**Search over strain along [0001] under uniaxial stress for a target minimum direct gap in GaInCu2O4 (P-3m1)**

Our aim was to locate the strain along [0001] under uniaxial stress at which GaInCu2O4 (P-3m1) has a minimum direct gap of 0.918 eV, allowing a deviation of 0.004 eV, and we did this through a series of PBEsol calculations in Elk 10.4.9. The calculations could only be carried out at 0, +0.5, +1 and +1.5 %, so the answer has to be read from these settings.

The search opened with a run at 0 %, which gave 0.976 eV.
Since the first result was too high and had come from a setting at the edge of the range, every remaining candidate lay on a single side of it. The search moved to +0.5 %, and this run gave 0.947 eV.
Following a straight line through the previous two results, we expected to meet the target at about +1.00 %. The closest available setting, +1 %, gave 0.918 eV.
Since this is within the tolerance, the search was complete.